Which of 10 crystals of space group I4/mmm that contain nitrogen reaches a band gap of 0.5 eV within 0.1 eV? We answer this by calculating each candidate in turn with AM05 in SIESTA.

Each candidate already has a calculated mean nearest-neighbour distance, shown in the table.

\begin{tabular}{lr}
\hline
candidate & mean nearest-neighbour distance (Å) \\
\hline
YSc2InN4 & 2.31 \\
Hf3C2N & 2.28 \\
YAl4N5 & 1.99 \\
Li2CN2 & 1.59 \\
Li2SiN2 & 1.81 \\
YSc2N3 & 2.21 \\
YSc4N5 & 2.21 \\
YIn4N5 & 2.31 \\
Zr2Nb2N3 & 2.17 \\
Li2GeN2 & 1.87 \\
\hline
\end{tabular}

Earlier work on crystals of space group I4/mmm that contain nitrogen shows the band gap mostly falling as the mean nearest-neighbour distance rises, so candidates with a larger mean nearest-neighbour distance are expected to have a smaller band gap.

The search starts with Li2CN2 and yields 3.9 eV. Since the value lies above the target, we choose a larger mean nearest-neighbour distance and calculate Hf3C2N (2.28 Å), which gives 0.0 eV. Since the value lies below the target, we choose a smaller mean nearest-neighbour distance and calculate Zr2Nb2N3 (2.17 Å), which gives 0.0 eV. Too low. The next candidate, YAl4N5, has a smaller mean nearest-neighbour distance (1.99 Å) and yields 0.5 eV. That matches the target of 0.5 eV, and the search stops after four runs.